Using PBEsol in GPAW 26.7.0, we will calculate the band gap of 12 crystals that contain nitrogen one by one until we find one at 2.92 eV, allowing a deviation of 0.10 eV. One detail to keep in mind is that the crystal structures were relaxed with PBE before these calculations were made.

As a starting point, the known mean atomic mass of every candidate is listed in the table below.

```json
[
  {"candidate": "TaBrN", "structure": "Cmmm", "mean atomic mass (u)": 91.62},
  {"candidate": "Sc2InN3", "structure": "P-3m1", "mean atomic mass (u)": 41.13},
  {"candidate": "SiGe5N8", "structure": "F-43m", "mean atomic mass (u)": 35.95},
  {"candidate": "Sc2Al2GaInN6", "structure": "C2", "mean atomic mass (u)": 34.37},
  {"candidate": "Y3Si6N11", "structure": "P4bm", "mean atomic mass (u)": 29.47},
  {"candidate": "YScAl2N4", "structure": "Cmmm", "mean atomic mass (u)": 30.48},
  {"candidate": "Sc3In2N5", "structure": "C2/m", "mean atomic mass (u)": 43.45},
  {"candidate": "YTaN2F2", "structure": "P-4m2", "mean atomic mass (u)": 55.98},
  {"candidate": "ScGa2InN4", "structure": "Pm", "mean atomic mass (u)": 44.41},
  {"candidate": "AlGaSbN", "structure": "Pmc2_1", "mean atomic mass (u)": 58.12},
  {"candidate": "Mg4SiGe2SnN8", "structure": "P1", "mean atomic mass (u)": 31.33},
  {"candidate": "Ga2Sb2AsN3", "structure": "Cm", "mean atomic mass (u)": 62.49}
]
```

Here a trend helps: among crystals that contain nitrogen, a higher mean atomic mass mostly goes with a smaller band gap, according to earlier results. This guides which candidate to try next.

To start, we calculate Sc2InN3 and obtain 0.98 eV. This is too low, so a crystal with a lower mean atomic mass is taken next: Y3Si6N11, with 29.47 u. It gives 2.99 eV. This is the crystal we were looking for, so the search is finished.